Here it is shown how the strain along [010] under uniaxial stress can be found at which the minimum direct gap of GeSn3O8 (Cmmm) equals 2.68 eV to within 0.01 eV. Each run is a calculation with HSE06@PBE in GPAW. Before these calculations, the crystal structures had been relaxed with PBEsol. For this question, the settings at which runs can be carried out are -1, 0, +1 and +2 %, and no others.

A value of 2.74 eV is found in the first run, which is made at -1 %. The search was started at an extreme setting, and the result came out too high. Only one direction is left open. With +1 %, the next run yields 2.63 eV.

A linear estimate from the last two runs puts the target at about +0.1 %. Since the nearest setting that can be used is 0 %, the next run is made there. It gives 2.68 eV. The target is therefore met within the tolerance, and the search ends here after three runs.

In the following table, the runs are shown in the sequence in which they were made.

| strain (%) | minimum direct gap (eV) |
|---|---|
| -1 | 2.74 |
| 1 | 2.63 |
| 0 | 2.68 |